This search covers 11 crystals of three elements. We seek a formation energy of -1.24 eV/atom within 0.08 eV/atom. Each candidate is calculated in turn with HSE06 in VASP. Earlier calculations give the volume per atom of each candidate:

```
candidate,volume per atom (Å³)
Ge2Bi2O7 (Fd-3m),11.8
Zn2PbO4 (Cmmm),12.6
SrSiAs2 (I-42d),25.4
GaInTe2 (I4/mcm),30.7
Mg3BN3 (P4/mmm),10.6
HfZnO3 (R-3),11.5
Sn2SO3 (R-3m),16.5
KTlO (C2/m),23.9
GaIn3S6 (P1),26.1
Hf3Si3N8 (C2),11.5
CsNbO3 (P4mm),18.1
```

In earlier results for crystals of three elements, a higher formation energy mostly comes with a larger volume per atom. Candidates are chosen with this in mind. The first candidate is HfZnO3. Its formation energy comes out at -2.77 eV/atom. Below the target, the search moves to a larger volume per atom and takes SrSiAs2 (25.4 Å³). This gives -0.71 eV/atom. Linear estimate: a volume per atom of about 21.8 Å³. Nearest remaining candidate: KTlO, at 23.9 Å³. Result: -0.95 eV/atom. This is too high, so a crystal with a smaller volume per atom is next: Sn2SO3, with 16.5 Å³. It gives -1.22 eV/atom. The result is close enough to -1.24 eV/atom, so this is the crystal looked for.